### A search for band gap among crystals of space group Pmm2

Among 12 crystals of space group Pmm2, which one reaches a band gap of 1.972 eV, within 0.100 eV? Calculations with SCAN in VASP go through them one at a time. The structures used here had been relaxed beforehand with a different method, PBEsol. The table below gives the known mean atomic mass of each candidate.

| candidate | mean atomic mass (u) |
|---|---|
| AlGaInP3 | 50.74 |
| HfTiPb2O6 | 73.68 |
| Fe4TeSe3 | 73.49 |
| CaHf2PbO6 | 70.03 |
| Co11Rh | 62.60 |
| InNi3Au3Sn | 125.06 |
| CaSn2PbO6 | 58.07 |
| Sr2ZrHfO6 | 54.09 |
| ZrHfPb2O6 | 78.01 |
| BaNiTeS | 88.92 |
| GaIn3Bi3As | 139.51 |
| Ba2HfTiO6 | 59.70 |

Earlier results for crystals of space group Pmm2 show that those with a higher mean atomic mass mostly have a smaller band gap, which helps guide the choice.

Candidate one is BaNiTeS, and it gives 0.000 eV. Since the value falls short, we turn to Sr2ZrHfO6, with a lower mean atomic mass of 54.09 u. The result is 4.082 eV. Joining the last two results with a straight line suggests a mean atomic mass near 72.09 u. Among those left, Fe4TeSe3 is nearest with 73.49 u. It comes out at 0.000 eV. Using a linear estimate, a mean atomic mass of about 64.12 u should hit the target. The best match left is Co11Rh, with 62.60 u, and its result is 0.000 eV. The result is below the target. Moving to a lower mean atomic mass, we try CaSn2PbO6 (58.07 u), which gives 2.001 eV. So CaSn2PbO6 is the match, at 2.001 eV, found after five runs.